For LiInTe2 (P3m1) we ask which biaxial strain in the (0001) plane gives a density of 4.66 g/cm³ within 0.01 g/cm³. The answer comes from a series of PET-MAD-S 1.6 calculations carried out in UPET. Our choice is restricted to 0, +0.75, +1.5 and +2.25 %, because these are the only settings at which a run can be done.

The starting run at 0 % comes out at 4.76 g/cm³. The current value is too high, and since stretching a crystal usually lowers its density, we choose +1.5 % for the next run. It yields 4.66 g/cm³. This is close enough to 4.66 g/cm³, so the search is complete after two runs.